The question was at which biaxial strain in the (0001) plane the density of CoIr (R-3m) reaches 15.83 g/cm³, within 0.02 g/cm³. We answered it with MACE-MPA-0 calculations in MACE. Runs were only possible at -1, -0.5, 0, +0.5 and +1 %.

At 0 %, the first calculation gave 16.05 g/cm³.

Because stretching a crystal usually lowers its density and the last result was too high, the next setting followed directly: +1 %. Its run gave 15.83 g/cm³. With 15.83 g/cm³ at +1 %, the 15.83 g/cm³ target was reached in two runs.